The effective electron mass of crystals with the wurtzite structure: a search for a set value

Here we have 10 crystals with the wurtzite structure. We want one whose effective electron mass is 0.17 mₑ, give or take 0.01 mₑ. The runs use PBEsol in FLEUR MaX-R8.1, one candidate at a time. The atomic positions and cells had been relaxed with PBE before these runs.

The minimum direct gap of every candidate is known from earlier calculations. Here they are.

```
candidate,minimum direct gap (eV)
AlP,2.266
MgTe,2.256
GaP,1.200
AlN,3.977
ZnSe,1.065
BN,8.130
BP,2.690
CdSe,0.416
CdTe,0.509
GaN,1.668
```

Earlier results for crystals with the wurtzite structure show a pattern. Those with a larger minimum direct gap mostly have a larger effective electron mass. We use this to choose the next candidate. We start with GaN. The result is 0.15 mₑ. Too low. We need a larger minimum direct gap, so we take MgTe (2.256 eV). It gives 0.17 mₑ. This crystal meets the target of 0.17 mₑ. The search ends after two runs.